At which biaxial strain in the (001) plane does the volume per atom of Ca2ScVO6 (I4/m) reach 12.010 Å³, within 0.030 Å³? Calculations with PBE in Quantum ESPRESSO 7.5 answer this. Calculations are available only at the following settings: -2, -1, 0, +1 and +2 %.

The first run, at 0 %, gives 11.706 Å³. It helps here to recall that stretching a crystal usually gives it more volume. The value obtained so far is too low, so the next run uses +1 %, on the side this indicates, and yields 11.866 Å³. A straight line through the last two runs reaches the target at about +1.9 %. The nearest setting available is +2 %, which gives 12.030 Å³. This is close enough to the target, and no further run is needed.